A target maximum zone-centre phonon frequency without LO shift among crystals of the Cu3Au type

The question here is which of 17 crystals of the Cu3Au type has a maximum zone-centre phonon frequency without LO shift of 165.7 cm⁻¹, within 6.0 cm⁻¹. The maximum zone-centre phonon frequency without LO shift is calculated with rev-vdW-DF2 in CP2K 2026.2, one candidate at a time.

The following table lists the known mean atomic mass of each candidate.

```
candidate	mean atomic mass (u)
Sc3Zn	50
ScPd3	91
LaPb3	190
YPd3	102
TiPd3	92
Ir3Pb	196
ZnAg3	97
HfRh3	122
LaSn3	124
Al3Rh	46
YGa3	75
TaRh3	122
AlIr3	151
YSn3	111
YPt3	169
YPb3	178
TaPd3	125
```

Earlier results for crystals of the Cu3Au type show that those with a higher mean atomic mass mostly have a lower maximum zone-centre phonon frequency without LO shift. This guides the choice of the next candidate.

First we calculate ScPd3, which gives 212.7 cm⁻¹. Since the result exceeds the target, the next choice is TaPd3, whose mean atomic mass of 125 u is higher. It yields 206.5 cm⁻¹. The value is too high, which points to a higher mean atomic mass. The next choice, AlIr3 at 151 u, yields 255.7 cm⁻¹. Contrary to the rule of thumb, AlIr3 takes us further from the target. The mean atomic mass clearly does not decide everything, and we carry on. Since the result exceeds the target, the next choice is Ir3Pb, whose mean atomic mass of 196 u is higher. It yields 162.0 cm⁻¹. This is the crystal we were looking for, and the search ends here.